### A target effective electron mass among crystals of space group Cm

The task is to find, among 9 crystals of space group Cm, a crystal with an effective electron mass of 0.550 mₑ, to within 0.060 mₑ. Each candidate is calculated separately with PBE in SIESTA. The crystal structures were relaxed beforehand with r2SCAN, a different method from the one used for these values.

For every candidate, the minimum direct gap is already known from earlier calculations. Here they are.

```json
[
  {"candidate": "La3AlO6", "minimum direct gap (eV)": 3.22},
  {"candidate": "MgGe2SnN4", "minimum direct gap (eV)": 1.47},
  {"candidate": "Al5InSb5As", "minimum direct gap (eV)": 0.69},
  {"candidate": "Sc3AlIn3N7", "minimum direct gap (eV)": 1.36},
  {"candidate": "Cd2HgSeS2", "minimum direct gap (eV)": 0.51},
  {"candidate": "La3YO6", "minimum direct gap (eV)": 3.97},
  {"candidate": "BaSrHfTiO6", "minimum direct gap (eV)": 2.46},
  {"candidate": "Hf2Si2SO7", "minimum direct gap (eV)": 3.73},
  {"candidate": "Y2HfTiO7", "minimum direct gap (eV)": 2.78}
]
```

We can make use of earlier results for crystals of space group Cm. In those, the minimum direct gap and the effective electron mass mostly rise together, so a larger minimum direct gap points to a larger effective electron mass. We start the search with Sc3AlIn3N7 and obtain 0.479 mₑ. The result falls short of the target. So we look for a larger minimum direct gap and take BaSrHfTiO6, with 2.46 eV. Its result is 0.625 mₑ. The value is above the target. We therefore choose MgGe2SnN4, which has a smaller minimum direct gap of 1.47 eV, and obtain 0.539 mₑ. This is within the tolerance of the target, so this crystal is the one we were looking for.